Which of 15 crystals that contain boron has a transverse speed of sound of 3.82 km/s, within 0.10 km/s? The transverse speed of sound is calculated for one candidate at a time with PBE in GPAW 26.7.0.

Earlier calculations give the following mean nearest-neighbour distances for the candidates.

| candidate | mean nearest-neighbour distance (Å) |
|---|---|
| B3SbAs2 (Imm2) | 2.1107 |
| AlGaBAs3 (P3m1) | 2.2912 |
| Nb2BP (P6_3/mmc) | 2.3591 |
| AlBAs2 (P3m1) | 2.2029 |
| ZrAlB4 (Pmmm) | 1.9890 |
| TaNb2B6 (R-3m) | 2.0068 |
| LuY2B6 (R-3m) | 2.1394 |
| LaB6 (Pm-3m) | 1.8579 |
| NbMo2B6 (R-3m) | 1.9567 |
| TiB2 (P6/mmm) | 1.9607 |
| AlBAs2 (P-4m2) | 2.2372 |
| GaB2SbAs2 (P3m1) | 2.2237 |
| Al2BSb2As (P3m1) | 2.3854 |
| TaNbB2 (P4/mmm) | 2.3015 |
| In2BAsP2 (Imm2) | 2.2104 |

For crystals that contain boron, earlier results indicate that the transverse speed of sound mostly falls as the mean nearest-neighbour distance rises: a larger mean nearest-neighbour distance usually means a lower transverse speed of sound. This informs the selection.

1. The first candidate, AlGaBAs3, gives a transverse speed of sound of 3.26 km/s.
2. Too low, so the search turns to a smaller mean nearest-neighbour distance, choosing In2BAsP2 (2.2104 Å), which gives 2.99 km/s.
3. Against the rule of thumb, In2BAsP2 lies further from the target, a sign that mean nearest-neighbour distance is not all that counts. Since the value is too low, B3SbAs2 follows, with its smaller mean nearest-neighbour distance of 2.1107 Å. The result is 4.44 km/s.
4. From the last two results, a linear estimate gives a mean nearest-neighbour distance of about 2.1533 Å. The closest candidate left is LuY2B6 (2.1394 Å), which gives 4.94 km/s.
5. The result for LuY2B6 moved away from the target, against the rule of thumb, so mean nearest-neighbour distance is not the only factor. To lower the result, AlBAs2 (P3m1), with a larger mean nearest-neighbour distance of 2.2029 Å, is calculated next: 3.72 km/s.

This crystal is therefore the one sought, and the search ends.